Finding the biaxial strain in the (001) plane that gives Nb2O5 (Pmmn) a chosen mean nearest-neighbour distance

At which biaxial strain in the (001) plane does the mean nearest-neighbour distance of Nb2O5 (Pmmn) reach 1.856 Å, within 0.002 Å? Calculations with PBE in VASP answer this. Only the settings -1.2, 0, +1.2 and +2.4 % are available for runs.

The search starts at 0 %, with a result of 1.864 Å.

It is known that stretching a crystal usually moves its atoms apart. As the value obtained so far is too high, the search moves to −1.2 %, and the result there is 1.852 Å.

The target of 1.856 Å falls between the results for −1.2 % and 0 %, which are adjacent settings, and neither result is close enough. Of the two, −1.2 % comes nearest with 1.852 Å. Interpolating linearly, the target would be met at roughly −0.8 %.